**Search for the share of Sc replaced by Al that gives ScNi (CsCl type) a target Grüneisen parameter**

At which share of Sc replaced by Al does the Grüneisen parameter of ScNi (CsCl type) come to 1.905, within 0.009? Calculations with PBEsol, run in VASP 6.6.1, are used to answer this. The available settings are limited to 0, 33.3, 66.7 and 100 %.

At 33.3 %, the first result is 1.811. The result falls short of the target. To learn the direction, a second run is made at 100 %. It gives 1.923. Since the target falls between the results at 33.3 % and 100 %, a setting between them, 66.7 %, is tried. It gives 1.900. The target is reached within the tolerance, and the search is stopped. Exactly 1.905 would be expected at about 73.9 %, interpolating between runs.